### Ge (P4_32_12): finding the right thickness of a hydrogen-capped film with (001) faces for a target minimum direct gap

Task: tune the thickness of a hydrogen-capped film with (001) faces until Ge (P4_32_12) has a minimum direct gap of 1.55 eV, within 0.07 eV. All runs are PBEsol in SIESTA. The structures used here were relaxed with PBE first. The available settings are limited to 3.6, 5.4, 7.2 and 9 Å, and the answer must be sought among these.

The first run, at 9 Å, gives 1.38 eV. Since the first run already used an extreme setting and its value was too low, the search can only move one way. 7.2 Å is next and gives 1.55 eV. 7.2 Å does it, with 1.55 eV. That is two runs in total.